A search among crystals of three elements for a chosen minimum direct gap

I sought, among 11 crystals of three elements, a crystal with a minimum direct gap of 4.6 eV within 0.2 eV. The minimum direct gap was computed with HSE06 in the unnamed code, one candidate at a time. Before these calculations, I relaxed the structures with a different method, PBEsol. The following table shows the mean atomic mass for each candidate, known in advance.

| candidate | structure | mean atomic mass (u) |
|---|---|---|
| Al4Sb3As | P-43m | 68.52 |
| ScInO3 | P6_3/mmc | 41.55 |
| CuScO2 | R3m | 35.12 |
| Sc3In2N5 | C2/m | 43.45 |
| NaHO | P2_1/m | 13.33 |
| In5As2P3 | I-4m2 | 81.69 |
| Sc2InN3 | P-3m1 | 41.13 |
| Ca2In2O5 | Pmm2 | 43.31 |
| Lu2Cl3F3 | P-6m2 | 64.16 |
| TiGeO4 | Cmmm | 30.75 |
| Ga3Sb2P | I-4m2 | 80.61 |

To choose among the candidates, I rely on a trend seen in earlier results for crystals of three elements: where the mean atomic mass is higher, the minimum direct gap is mostly smaller.

1. I began with Ga3Sb2P, for which the minimum direct gap comes out as 0.8 eV.
2. As the value is too low, I went on to CuScO2, whose mean atomic mass of 35.12 u is lower. The calculation gives 1.2 eV.
3. This is too low, so I turned to a crystal with a lower mean atomic mass: NaHO, whose mean atomic mass is 13.33 u. It gives 4.9 eV.
4. Too high. The next choice is therefore TiGeO4, with a higher mean atomic mass of 30.75 u. Its result is 2.9 eV.

The search therefore ends without a match. Taken together with the rule I followed in choosing candidates, the results so far place the wanted crystal at a mean atomic mass between 13.33 u and 30.75 u, yet none of the candidates I have not tried falls in that interval. The nearest result came from NaHO, at 4.9 eV.